Strain along [0001] under uniaxial stress and the band gap of Al3GaS6 (R3)

Calculations with G0W0@PBE in VASP 6.6.1 are used to determine the strain along [0001] under uniaxial stress at which Al3GaS6 (R3) has a band gap of 2.752 eV, within 0.007 eV. The crystal structures were relaxed beforehand with PBE. Runs can be carried out at 0, +0.75, +1.5 and +2.25 %, and at no other settings.

Starting at 0 %, the calculation returns 2.793 eV.

Because the opening run at the extreme end of the range already produced a value above the target, the search could move in one direction only. At +1.5 % the result was 2.702 eV.

A straight line through the last two runs reaches the target at about +0.68 %. The nearest available setting is +0.75 %, which gives 2.749 eV.

The result is close enough to the target value of 2.752 eV, so the search ends after three runs.